**Target refractive index in crystals that contain sulfur: candidate search**

Which of 12 crystals that contain sulfur has a refractive index of 2.648, within 0.050? The refractive index is calculated with r2SCAN+D3(BJ)-ATM in the unnamed code for one candidate at a time. Previously calculated minimum direct gaps of the candidates are as follows.

<table>
<tr><th>candidate</th><th>minimum direct gap (eV)</th></tr>
<tr><td>MoS2 (P6_3/mmc)</td><td>1.740</td></tr>
<tr><td>CdS (wurtzite)</td><td>1.661</td></tr>
<tr><td>MgS (P6_3mc)</td><td>4.210</td></tr>
<tr><td>MgS (rock salt)</td><td>4.767</td></tr>
<tr><td>Y2CdS4 (spinel)</td><td>1.567</td></tr>
<tr><td>AlS (P6_3mc)</td><td>2.782</td></tr>
<tr><td>VCu3S4 (P-43m)</td><td>1.548</td></tr>
<tr><td>NaLuSeS (I4_1md)</td><td>2.267</td></tr>
<tr><td>HfS2 (P2_1/c)</td><td>1.577</td></tr>
<tr><td>K2S3 (Cmc2_1)</td><td>1.654</td></tr>
<tr><td>TaCu3S4 (P-43m)</td><td>2.527</td></tr>
<tr><td>ZnS (wurtzite)</td><td>2.830</td></tr>
</table>

Earlier results for crystals that contain sulfur show that those with a larger minimum direct gap mostly have a lower refractive index. This guides the choice of candidates. Candidate 1, TaCu3S4: refractive index 2.438. Below target. NaLuSeS, whose minimum direct gap is smaller at 2.267 eV, gives 2.369. For NaLuSeS the result moved the wrong way. This shows that minimum direct gap alone does not determine the outcome. The search continues. Since the result is too low, we turn to Y2CdS4, which has a smaller minimum direct gap (1.567 eV). It gives 2.355. The result for Y2CdS4 moved away from the target, against the rule of thumb. Minimum direct gap is not all that counts. The search continues. Since the value is too low, we turn to VCu3S4, with a smaller minimum direct gap of 1.548 eV. The result is 2.641. This crystal is the one sought. Search complete.